The question considered here is the thickness of a film with (11-20) faces at which Al2AsP (R3m) attains a band gap of 1.630 eV, with a tolerance of 0.040 eV. Calculations with HSE06, carried out in VASP, are used to answer it. All calculations used structures that had previously been relaxed with PBEsol. Calculations are available only at 5.9, 9.9, 13.8 and 17.7 Å.

Initially, a run is made at 5.9 Å. It returns 0.939 eV. A value that is too low at the very edge of the range leaves only one direction open. Accordingly, 9.9 Å is tried next, with a result of 1.491 eV. The target has not yet been reached, although the last step went the right way. The next calculation is carried out beyond the previous setting, at 17.7 Å, giving 1.649 eV. This satisfies the tolerance. The search therefore ends, having required three runs in total.

The runs described above are listed below in the order in which they were carried out.

| thickness (Å) | band gap (eV) |
|---|---|
| 5.9 | 0.939 |
| 9.9 | 1.491 |
| 17.7 | 1.649 |